### Tuning the strain normal to the plane of Ir3Te5Se (Cm) by biaxial strain in the (010) plane

Goal: find the biaxial strain in the (010) plane that brings the strain normal to the plane of Ir3Te5Se (Cm) to -0.54 % within 0.10 %, using PBE calculations in VASP 6.6.1. My runs are limited to -1.6, -0.8, +0.8 and +1.6 %.

The first run, at -0.8 %, gives 0.52 %. It is known that a crystal that is stretched in a plane usually gets thinner across it. The value I have is too high, so I stepped to +1.6 % on the appropriate side and obtained -1.00 %. A straight line through the last two runs reaches the target at about +0.87 %. The nearest available setting is +0.8 %, which gives -0.50 %. The result is within tolerance of the target, so no further runs are needed. Total: three runs.